# Finding the biaxial strain in the (010) plane that gives VS (Pnma) the wanted quasiparticle mass enhancement

To find the biaxial strain in the (010) plane that brings the quasiparticle mass enhancement of VS (Pnma) to 1.450, within a tolerance of 0.005, a sequence of PBEsol+DMFT calculations was run with w2dynamics 1.1.5 on the bands of Quantum ESPRESSO 7.5. All crystals were first relaxed at the r2SCAN level, and these structures were then used throughout. The DMFT results are for the paramagnetic state at 600 K. Only the settings -2.4, -1.6, -0.8 and 0 % are accessible to the calculations, which restricts the comparison to these points.

Starting at 0 %, one obtains 1.540. A value that is too high at the very end of the range leaves only the settings on one side to be tried, and the search accordingly moved to −1.6 %, where the result was 1.503. Since the change so far is in the right sense but too small, the calculation is repeated further along at −2.4 % and yields 1.447. This lies within the tolerance, and the search ended there. Interpolated between the runs, the setting for a value of precisely 1.450 is about −2.357 %.